This section searches 15 crystals that contain indium for one with a volume per atom of 20.05 Å³. A deviation of 0.70 Å³ is allowed. Each candidate is calculated separately with r2SCAN in the unnamed code.

For all candidates, the mean atomic mass is already available. The following table lists it.

| candidate | mean atomic mass (u) |
|---|---|
| In2SiGeO7 (Cm) | 40.2 |
| AlIn7N8 (Cm) | 58.9 |
| Y3Sc2InSb6 (P3m1) | 100.2 |
| InCuAg2 (Pmm2) | 98.5 |
| Al3In3Sb5As (Pmm2) | 92.4 |
| AlIn6BP6N2 (Imm2) | 58.8 |
| Ga3In2Sb5 (I-4m2) | 104.8 |
| AlIn3P4 (Amm2) | 61.9 |
| In2Ag2SeS3 (C2) | 77.6 |
| Y3Ga2InN6 (P3m1) | 50.4 |
| Ga2InAs3 (I-4m2) | 79.8 |
| Ga2InBSb4 (P3m1) | 94.0 |
| Sc6In2O (Fm-3m) | 57.3 |
| LaIn3 (Cu3Au type) | 120.8 |
| Cs2InSbBr6 (Fm-3m) | 98.2 |

The choice of candidate follows earlier results. For crystals that contain indium, the mean atomic mass and the volume per atom mostly rise together.

The search begins with Al3In3Sb5As. Its volume per atom is 30.98 Å³.

This result is too high. So the next candidate should have a lower mean atomic mass. I chose AlIn6BP6N2, with a mean atomic mass of 58.8 u. It gives 20.38 Å³.

This crystal meets the target. No further candidates need to be checked.